The aim is to find, among 14 crystals that contain titanium, one whose density of states near the Fermi level is 0.903 states/eV per atom to within 0.020 states/eV per atom. Each candidate is calculated in turn with PBEsol, using VASP 6.6.1.

For each candidate, the mean nearest-neighbour distance from earlier calculations is as follows.

| candidate | structure | mean nearest-neighbour distance (Å) |
|---|---|---|
| Ti3Nb2N5 | R-3m | 2.13 |
| TiFeNi3Pd3 | P-4m2 | 2.56 |
| TiAl3Ni3W | R3m | 2.47 |
| Ti2Ta2Nb2C3 | C2/m | 2.12 |
| TiAl | CsCl type | 2.73 |
| HfTiRu4Si4 | P4/mmm | 2.46 |
| Ti2TaVSi4 | Pmmm | 2.54 |
| Ti2NiCN2 | P3m1 | 1.98 |
| TiGaNi2 | Heusler | 2.52 |
| TiNbCu2 | Pmmm | 2.65 |
| Ti3Al4Ni2 | C222 | 2.54 |
| Ti2Ru3W | P4/mmm | 2.62 |
| ZrHfTiN3 | I4mm | 2.17 |
| TiVFe2 | P4/mmm | 2.47 |

In earlier results for crystals that contain titanium, the ones whose mean nearest-neighbour distance is larger mostly have a density of states near the Fermi level that is higher, so the mean nearest-neighbour distance is a useful guide here. To start, we calculate Ti3Nb2N5 and get 0.388 states/eV per atom. That is too low, so a crystal with a larger mean nearest-neighbour distance is next: Ti2Ru3W, whose mean nearest-neighbour distance is 2.62 Å. It gives 0.639 states/eV per atom. Too low a value calls for a larger mean nearest-neighbour distance. The candidate TiAl, with 2.73 Å, is calculated next and gives 1.162 states/eV per atom. From a straight line through the last two results, the target lies at a mean nearest-neighbour distance of about 2.68 Å. The best match left is TiNbCu2, with 2.65 Å, and it gives 0.912 states/eV per atom. With that, the crystal we were after is found, after four runs.